Finding the strain along [0001] under uniaxial stress at which HfSiC2 (P3m1) reaches a target uniaxial stress

Calculations with AM05 in VASP determine at which strain along [0001] under uniaxial stress the uniaxial stress of HfSiC2 (P3m1) reaches -2.5 GPa within 0.3 GPa. Runs exist for -2, -1, +1 and +2 % and for no other setting.

A first run at +1 % gives 1.5 GPa.

As more stretching needs more tensile stress and the result so far is too high, the search moves to -2 %, giving -2.6 GPa.

The target of -2.5 GPa is thus met within tolerance, after two runs.